The target is a Grüneisen parameter of 0.49 ± 0.06. Among 9 crystals that contain cadmium, candidates are calculated one by one using r2SCAN (VASP).

Previously calculated shear moduli for all candidates are as follows.

| candidate | structure | shear modulus (GPa) |
|---|---|---|
| Ca3CdF8 | Pm-3m | 41.85 |
| CaCdF4 | P4/mmm | 39.24 |
| CdO | P4_2/mnm | 11.90 |
| CdF2 | fluorite | 35.12 |
| CdSO4 | Cmcm | 29.65 |
| Cd2TeSe | I-42d | 14.74 |
| CdTe | zinc blende | 14.03 |
| CdSiAsP | I2_12_12_1 | 38.50 |
| CaCd3F8 | Pm-3m | 37.02 |

Previous results for crystals that contain cadmium establish a tendency for the Grüneisen parameter to be larger where the shear modulus is higher. The search makes use of this.

The first candidate, CdSiAsP, gives a Grüneisen parameter of 0.73.

This is above the target, so the next candidate has a lower shear modulus: CdF2, with a shear modulus of 35.12 GPa. It gives 1.94.

Contrary to the rule, the result for CdF2 is further from the target. Shear modulus therefore does not fully control the result. Since the result is too high, the next candidate has a lower shear modulus. CdO, with 11.90 GPa, gives -0.07.

The last value lies below the target. Moving to a higher shear modulus, Cd2TeSe (14.74 GPa) is calculated, and 0.51 is obtained.

The crystal therefore matches the target of 0.49 within tolerance, after four runs.